Search for GaIn4Sb2P3 (R3m): at what biaxial strain in the (11-20) plane is the density equal to 5.08 g/cm³, within 0.01 g/cm³? Each run is a SevenNet-0 calculation in SevenNet. Runs are available only at -4.5, -3, -1.5 and 0 %.

At 0 %, the first run gives 4.95 g/cm³. The value so far is too low. Since stretching a crystal usually lowers its density, the next setting is -1.5 %. It gives 5.02 g/cm³. A straight line through the two latest runs meets the target at about -2.8 %. At -3 %, the nearest setting, the run gives 5.08 g/cm³. This meets the target of 5.08 g/cm³. No further runs.